To pin down the biaxial strain in the (001) plane at which HfTiN2 (Pmmn) had a mean nearest-neighbour distance of 2.138 Å, within 0.003 Å, a series of PET-MAD-S 1.6 runs was made in UPET. Only a fixed set of settings was available for the simulations: -3, -2, -1 and 0 %.

The search began at 0 %, which gave 2.156 Å. The value so far was too high. Since stretching a crystal usually moves its atoms apart, the next run used -1 %, which gave 2.146 Å. Drawing a straight line through the two latest results suggested about -1.8 %. The nearest setting, -2 %, gave 2.133 Å. The search ended without a match. Between -2 % and -1 %, adjacent in the list of settings, the result passed through 2.138 Å, but neither run was close enough. The nearer result belonged to -2 %, at 2.133 Å. Drawing a straight line between the two suggested the target would be reached at roughly -1.6 %.